**Finding the pressure that gives LiAl2Ni (Heusler) a set minimum optical phonon frequency**

The task: find the pressure that gives LiAl2Ni (Heusler) a minimum optical phonon frequency of 211 cm⁻¹, within 2 cm⁻¹. We calculate with MACE-MPA-0 in MACE. Only a fixed set of settings is available: 0, 2, 4 and 8 GPa.

At 0 GPa the calculation gives 206 cm⁻¹.

With the first run placed at the extreme end of the range and its result too low, the search could only move in one direction. 2 GPa was therefore tried next, giving 215 cm⁻¹.

No setting meets the target of 211 cm⁻¹. The settings 0 GPa and 2 GPa are neighbours, and the target lies between their results. Neither result falls within the tolerance. The closest is 2 GPa, with 215 cm⁻¹. A straight line between the two results reaches 211 cm⁻¹ at about 1.1 GPa.